We want the strain along [010] under uniaxial stress at which Zn3SeS2 (C222) has a uniaxial stress of -2.3 GPa, with a tolerance of 0.2 GPa. Each run is a PBE calculation in VASP. The available settings are -2.4, -1.2, +1.2 and +2.4 %. Values between them cannot be run.

We start at +1.2 %. The result is 1.1 GPa. The next run uses -1.2 % and gives -1.1 GPa. This choice follows from two facts: the value so far is too high, and more stretching needs more tensile stress. A linear estimate from the last two runs puts the target near -2.5 %. We use the closest available setting, -2.4 %. It gives -2.2 GPa. The value is close enough to the target of -2.3 GPa, so no further run is needed.